This search covers 12 crystals of space group P3m1 that contain germanium. The goal is a Young's modulus of 181 GPa within 10 GPa, and candidates are calculated one after another using r2SCAN in the unnamed plane-wave code.

For each candidate we already have the mean nearest-neighbour distance from previous calculations, as listed here:

```
candidate,mean nearest-neighbour distance (Å)
Si4GeSn,2.41
Si7Ge5,2.38
Ge11Pb,2.49
Si5Ge,2.36
FeCoRuGe,2.48
GePbC2,2.05
TaNbGe,2.62
Si2Ge3Sn,2.43
K2GeSnSb2,3.06
Si7GeC8,1.89
GeC,1.98
Ge11Sn,2.48
```

For crystals of space group P3m1 that contain germanium, previous results indicate that the Young's modulus mostly falls as the mean nearest-neighbour distance rises: a larger mean nearest-neighbour distance tends to mean a lower Young's modulus. The choice of candidate follows this trend.

We start with GeC. It gives 380 GPa. That is above the target, so the next candidate should have a larger mean nearest-neighbour distance: Ge11Pb, whose mean nearest-neighbour distance is 2.49 Å. It gives 107 GPa. According to a straight line through the two most recent results, the target corresponds to a mean nearest-neighbour distance of about 2.35 Å. The candidate closest to this value is Si5Ge, with 2.36 Å, and it produces 162 GPa. To bring the value up toward the target, we try a smaller mean nearest-neighbour distance. GePbC2, at 2.05 Å, gives 228 GPa. Based on the results so far and the rule used to guide the search, the crystal we want should have a mean nearest-neighbour distance between 2.05 Å and 2.36 Å. None of the remaining untried candidates falls in that range. The closest result was that of Si5Ge, at 162 GPa.